**Share of S replaced by Te required for a given electronic permittivity of BaS (rock salt)**

Target: an electronic permittivity of 6.30 for BaS (rock salt), within 0.06. Variable: share of S replaced by Te. Method: PBEsol in VASP 6.6.1. For this search, runs are limited to 0, 25, 50, 75 and 100 %.

A first calculation at 50 % gives 5.70. The value is too low. With a single run the direction is unknown, so a second run follows at 0 %, giving 5.00. By a linear estimate through the last two points, the target lies at about 93 %. The next run uses 100 % and yields 6.27. With this result inside the tolerance of the target, the search is complete.